**Protocol: selecting one of the crystals with the half-Heusler structure by its maximum zone-centre phonon frequency without LO shift**

Using VASP 6.6.1 with PBE, I determine which of 13 crystals with the half-Heusler structure has a maximum zone-centre phonon frequency without LO shift of 254.4 cm⁻¹, to within 7.0 cm⁻¹, by calculating one candidate after another. For each candidate the volume per atom is available from earlier calculations and is listed here.

```
candidate  volume per atom (Å³)
ScPdSb                     21.6
YAlAu                      24.0
AlInHg                     25.2
GaAgSi                     19.0
GaCuSi                     16.4
NbNiSi                     15.2
TiCoSb                     17.0
MnCoSb                     16.4
VCoSi                      13.2
VNiSi                      13.7
YNiBi                      22.8
GaAuSi                     18.9
MnAuSb                     22.3
```

I guide the choice by a trend seen in earlier results for crystals with the half-Heusler structure: those with a larger volume per atom mostly have a lower maximum zone-centre phonon frequency without LO shift.

Run 1: YAlAu, with a maximum zone-centre phonon frequency without LO shift of 201.6 cm⁻¹. The last value is too low. I continue with ScPdSb, whose volume per atom of 21.6 Å³ is smaller, and get 206.1 cm⁻¹. With the result below the target, I go to a smaller volume per atom and calculate GaAuSi (18.9 Å³). It gives 189.1 cm⁻¹. For GaAuSi, the value went the wrong way, contrary to the rule of thumb, so the volume per atom does not decide everything. I go on. Since the result falls short of the target, I choose NbNiSi, with a smaller volume per atom of 15.2 Å³. It yields 293.9 cm⁻¹. The last value is too high. I continue with TiCoSb, whose volume per atom of 17.0 Å³ is larger, and get 251.2 cm⁻¹. With this crystal the target is met, and I end the search after five runs.